# Share of C replaced by B as a handle on the distance to the site's neighbours of Si5SnC6 (Cm)

So, for Si5SnC6 (Cm), we're looking for the share of C replaced by B where the distance to the site's neighbours comes out at 2.045 Å, within 0.004 Å. Each run is a PBEsol calculation in VASP 6.6.1. The runs available to us cover 0, 5.56, 8.33 and 16.67 %, and nothing in between.

First we try 5.56 %, which gives 2.007 Å. Too low, then. With a single point there's no telling which direction helps, so we try 16.67 % and get 2.044 Å. This one meets the target, since 16.67 % gives 2.044 Å, and we needed two runs to get there.